## Density across crystals that contain germanium: a targeted search

Among 14 crystals that contain germanium, one is sought whose density lies within 0.30 g/cm³ of 7.02 g/cm³. Each candidate is calculated in turn with r2SCAN in VASP.

The mean atomic mass of each candidate is already known and is listed below.

| candidate | structure | mean atomic mass (u) |
|---|---|---|
| ZnGe3O7 | C2 | 35.9 |
| GeSn2Pb | P-4m2 | 129.3 |
| Sr6GeO8 | Fm-3m | 48.4 |
| Pd7Si2Ge2 | P3m1 | 86.0 |
| GeSnO4 | P6_3mc | 42.6 |
| ZnCdSiGeO6 | Pc | 37.4 |
| Ge2Pb | P3m1 | 117.5 |
| SiGe | Pmm2 | 50.4 |
| W2Si3Ge | P2/m | 87.4 |
| Cu2SiGeAs2S2 | R3m | 55.2 |
| Pd2Pt2SiGe3 | I4mm | 106.1 |
| Ni5PdGe3 | Amm2 | 68.6 |
| Ti2NbVGe8 | C222 | 68.4 |
| Ge5SnTeSe5 | P3m1 | 83.7 |

Earlier results for crystals that contain germanium show that those with a higher mean atomic mass mostly have a higher density. This guides the choice of candidates. Candidate 1: Pd2Pt2SiGe3. Result: 11.33 g/cm³. Too high. Moving to a lower mean atomic mass, the search takes Cu2SiGeAs2S2, whose mean atomic mass is 55.2 u, and obtains 4.70 g/cm³. Estimate (straight line through the last two results): mean atomic mass about 73.0 u. Nearest remaining: Ni5PdGe3 (68.6 u). Result: 9.22 g/cm³. Joining the two latest results by a straight line places the target near a mean atomic mass of 62.1 u. Ti2NbVGe8, with 68.4 u, is the nearest remaining candidate and yields 7.30 g/cm³. This crystal is therefore the one sought, and no further candidates are examined.